A worked search: change in volume per atom across oxygen-doped crystals that contain nitrogen

Among 14 oxygen-doped crystals that contain nitrogen, we look for a change in volume per atom of 1.505 %. Anything within 0.080 % will do. The change in volume per atom comes from MACE-MPA-0 calculations in MACE, done for one candidate after another.

Each candidate's distance to the site's neighbours is known from earlier calculations. The table lists them.

| candidate | crystal structure | defect | mean distance to neighbours (Å) |
|---|---|---|---|
| Al2GaIn2N5 | R3m | O-doped, cell of 30 atoms | 2.151 |
| ScN | rock salt | O-doped, cell of 32 atoms | 2.296 |
| Y2ScAlN4 | R-3m | O-doped, cell of 32 atoms | 2.357 |
| Ta4N5 | I4/m | O-doped, cell of 36 atoms | 2.265 |
| Sn3N4 | P6_3/m | O-doped, cell of 28 atoms | 2.111 |
| Zr2Hf2CN3 | R3m | O-doped, cell of 32 atoms | 2.354 |
| Sc4AlN5 | I4/m | O-doped, cell of 30 atoms | 2.284 |
| Ti2NCl | P-6m2 | O-doped, cell of 36 atoms | 2.240 |
| Al2GaN3 | C222 | O-doped, cell of 24 atoms | 2.044 |
| Si5GeN8 | Pm | O-doped, cell of 42 atoms | 1.846 |
| GaInN2 | P3m1 | O-doped, +0.75% biaxial strain in the (0001) plane, cell of 36 atoms | 2.150 |
| ScAl2In3N6 | P3m1 | O-doped, cell of 48 atoms | 2.181 |
| ZrHf3C2N2 | I4/mmm | O-doped, cell of 32 atoms | 2.342 |
| YSc7N8 | P2/m | O-doped, cell of 32 atoms | 2.309 |

Among oxygen-doped crystals that contain nitrogen, a larger distance to the site's neighbours mostly goes with a smaller change in volume per atom. This guides our choice. First up: O-doped Y2ScAlN4. We get a change in volume per atom of -0.125 %. To bring the value up, the next candidate has a smaller distance to the site's neighbours: O-doped Al2GaIn2N5 (2.151 Å). The result is 1.159 %. A linear estimate gives a distance to the site's neighbours of about 2.095 Å. We choose O-doped Sn3N4, whose distance to the site's neighbours of 2.111 Å is the closest remaining. The calculation gives 0.559 %. This is a setback. O-doped Sn3N4 took us away from the target, against the rule of thumb. The distance to the site's neighbours alone does not decide the result. We go on. With the result below the target, the search moved to O-doped Al2GaN3, whose distance to the site's neighbours is smaller at 2.044 Å, and obtained 1.545 %. Target met. The result for O-doped Al2GaN3 is 1.545 %. The search took four runs in all.